For GeSb2Se4 (I-4m2), the goal is a density of 6.123 g/cm³ within 0.030 g/cm³, and the pressure that gives it is sought through PBEsol calculations in VASP 6.6.1. Runs are possible at 0, 1.5, 3, 4.5 and 6 GPa only, so the answer has to be one of these settings.

Starting at 0 GPa, the calculation gives 5.903 g/cm³. So far the result is too low, and because pressure raises the density, the search moves to 3 GPa. There the calculation gives 6.185 g/cm³. Between 0 GPa and 3 GPa the value crosses the target. The next run, at 1.5 GPa, gives 6.050 g/cm³. Since the target of 6.123 g/cm³ falls between the results for 1.5 GPa and 3 GPa, and no setting lies between these two, no run can meet the tolerance. Setting 3 GPa gives the closest value, 6.185 g/cm³. Interpolating linearly, the target would be reached at about 2.3 GPa.